I used SevenNet-0 in SevenNet to find which of 10 crystals of space group P6_3mc reaches an elastic constant C12 of 137.11 GPa. The tolerance was 4.00 GPa, and each run covered one candidate. I looked up the formation energy for each candidate in earlier calculations. The table below lists them.

```
candidate,formation energy (eV/atom)
TiNbInC,-0.62
ZrSi2C3,-0.13
NbMnFe4,-0.10
Sc2SeSO,-2.32
NbSiC2,-0.06
CaIn2AsP,-0.60
CaHgSO,-1.41
MgAuSn,-0.39
TaSiC2,-0.12
CaInAsO,-1.41
```

Earlier results tell us something about crystals of space group P6_3mc. When the formation energy is higher, the elastic constant C12 is mostly higher too. I relied on that. I started with TiNbInC, which gives 95.28 GPa. The value is too low. Next came NbSiC2, with a higher formation energy of −0.06 eV/atom. That gives 135.86 GPa. This is the one. The search among the crystals stops here.